I look for a minimum direct gap of 0.490 eV, within 0.070 eV, among 9 crystals that contain nitrogen. The calculations are done with PBEsol in VASP, one crystal at a time.

For each candidate the mean nearest-neighbour distance is already available from earlier calculations. I list them here.

```
candidate   structure  mean nearest-neighbour distance (Å)
ZrRuN2           C2/m                                 2.14
Li2SnN2         P-3m1                                 2.09
BaSi6N8          Imm2                                 1.79
Al2InBN4         P3m1                                 1.80
Al2Ga3InN6      P-4m2                                 1.94
Ga3P2N          I-4m2                                 2.19
YAl3B2N6           Cm                                 1.69
Al4P3N          P-43m                                 2.12
MgAl4SnN6          Cm                                 1.91
```

Earlier results tell me that, for crystals that contain nitrogen, the minimum direct gap mostly goes down when the mean nearest-neighbour distance goes up. This guides which candidate I try next.

My first choice is YAl3B2N6, with a result of 0.919 eV. That is too high, so I turn to a crystal with a larger mean nearest-neighbour distance: BaSi6N8, at 1.79 Å. It gives 3.579 eV. This goes against the rule of thumb: BaSi6N8 takes me further from the target. So the mean nearest-neighbour distance is not the whole story, and I keep going. Since the value lies above the target, I choose a crystal with a larger mean nearest-neighbour distance. This is Ga3P2N (2.19 Å), which gives 0.214 eV. A linear estimate from the last two runs gives a mean nearest-neighbour distance of about 2.16 Å. The closest candidate still available is ZrRuN2, at 2.14 Å, and it comes out at 0.500 eV. This is near enough to 0.490 eV, and I take this crystal as the one sought.